**Strain along [010] under uniaxial stress as a control on the minimum direct gap of Ge2N2O (Cmc2_1)**

Calculations with PBEsol in VASP are used to determine the strain along [010] under uniaxial stress at which Ge2N2O (Cmc2_1) has a minimum direct gap of 2.89 eV, to within 0.01 eV. It should be kept in mind that the calculations were restricted to -2, -1, 0, +1 and +2 %.

A first calculation at 0 % gives a value of 2.93 eV. The value lies above the target. Since one run alone cannot show the direction, we try +2 % next and obtain 2.86 eV. A straight line through the last two runs reaches the target at about +1.1 %. The nearest available setting is +1 %, which gives 2.90 eV. With the result now inside the tolerance, the search ends. It required three runs in all.